## Search over biaxial strain in the (001) plane for a target volume per atom in Li6HS2I (C2)

For Li6HS2I (C2) we set out to find the biaxial strain in the (001) plane at which its volume per atom reaches 17.81 Å³, within 0.06 Å³, by calculation with MACE-MPA-0 in MACE 0.3.16. Only the settings -3, -1.5, 0, +1.5 and +3 % were available for runs, and no values between them have been computed.

At +1.5 %, the first calculation returned 18.71 Å³.

The value obtained so far was too high, and since stretching a crystal usually gives it more volume, the search moved to 0 %, which gave 18.40 Å³.

A straight line through the last two runs reaches the target at about -2.9 %. The nearest available setting is -3 %, and the run there gave 17.80 Å³.

This lies within the tolerance, so the search ended here after three runs.